The target is a mean nearest-neighbour distance of 2.2466 Å for BaSrHf2O6 (P4/mmm), with a tolerance of 0.0020 Å. The setting varied is pressure, and each point is calculated with PBE in VASP. Only 0, 2.5, 5, 7.5 and 10 GPa can be used as settings for the runs.

Starting from 2.5 GPa gives 2.2365 Å.

The search moves to 0 GPa, because the value is too low and pressure usually brings the atoms closer together. The result there is 2.2477 Å.

That matches the target of 2.2466 Å within the tolerance, and the search stops here.

Interpolation between the runs puts the exact value of 2.2466 Å at about 0.25 GPa.